Which of 11 crystals of space group P2/m has an effective hole mass of 2.225 mₑ, within 0.080 mₑ? We calculate the effective hole mass with PBEsol in VASP, one candidate at a time. From earlier calculations, the candidates have the following band gaps:

| candidate | band gap (eV) |
|---|---|
| HfTi3O8 | 1.977 |
| HfSn3O8 | 1.559 |
| NaLaMg4As4 | 0.834 |
| Li2YSbTe2Se2 | 0.590 |
| KSc2AgTe4 | 0.366 |
| CaLuScTe2Se2 | 0.443 |
| Cd4SiGeO8 | 0.788 |
| CaY2Se4 | 0.986 |
| Sc4Al2GaInN8 | 0.776 |
| BaSrP4O12 | 5.198 |
| Sc3AlInN5 | 0.892 |

In crystals of space group P2/m, a larger band gap usually comes with a larger effective hole mass, according to earlier results. The search relies on this.

We start with NaLaMg4As4. Its effective hole mass comes out as 0.268 mₑ.

Since the value is too low, we choose BaSrP4O12, whose band gap is larger at 5.198 eV. Its result is 2.801 mₑ.

The result exceeds the target. We move to a smaller band gap and pick HfSn3O8 (1.559 eV), which gives 1.515 mₑ.

That is too low, so the next candidate has a larger band gap: HfTi3O8, at 1.977 eV. It gives 2.164 mₑ.

The result matches the target of 2.225 mₑ within the tolerance. This is the crystal the search looks for.